The question now is at which share of Ni replaced by Pt the volume per atom of CoNi3 (Cu3Au type) reaches 10.5 Å³, to within 0.2 Å³. I answer it with r2SCAN calculations in the unnamed plane-wave code. I can only run the calculation at 0, 16.7, 66.7, 83.3 and 100 %, so I will restrict the search to these settings.

The first run, at 100 %, gives 14.5 Å³. My first run used a setting at one end of the range, and the value came out too high. That leaves settings on one side only, so I try 66.7 % next, which gives 13.3 Å³. Right direction, too small a step. Moving on to 16.7 %, I find 11.4 Å³. The last step went the right way but not far enough, so I go on to 0 %. This gives 10.6 Å³. This is close enough to the target of 10.5 Å³, and the search ends after four runs.

I collect every run from the steps above in the following table, in the order in which they were made.

| share replaced (%) | volume per atom (Å³) |
|---|---|
| 100 | 14.5 |
| 66.7 | 13.3 |
| 16.7 | 11.4 |
| 0 | 10.6 |